Among 13 crystals that contain mercury, find one with a band gap of 1.19 eV (tolerance 0.05 eV). Calculations: PW91 in GPAW 26.7.0, one candidate per run. Geometries come from an earlier relaxation with PBE. The table gives the mean atomic mass, known beforehand for all candidates.

```
candidate,structure,mean atomic mass (u)
Hf2HgN2,P4mm,117.1
HgPd3C,Pm-3m,106.4
Hg2BiI,R3m,184.3
Be3CdHgSe5,Imm2,73.5
BeCd2HgSe4,Pm,93.8
HgSnTeS,R3m,119.7
Zn2Cd2HgSe5,Cm,95.1
Zn3Cd2Hg3S8,P3m1,80.0
ZnHg5Se5S,Pm,124.6
ZnBe2Cd4HgSe8,Cm,85.3
AgHgAsS3,Cc,79.9
Cd5HgTe6,C2/m,127.4
Na2HgO2,I4/mmm,55.7
```

Going by past results for crystals that contain mercury, those with a higher mean atomic mass mostly show a smaller band gap, and the candidate is chosen accordingly. Hf2HgN2 goes first and gives a band gap of 0.00 eV. Fell short. Next, Na2HgO2, whose mean atomic mass is lower at 55.7 u, gives 1.72 eV. Joining the last two results by a straight line, the target falls at a mean atomic mass of about 74.6 u. Next is Be3CdHgSe5, at 73.5 u: 1.17 eV. This crystal fits, so the search stops.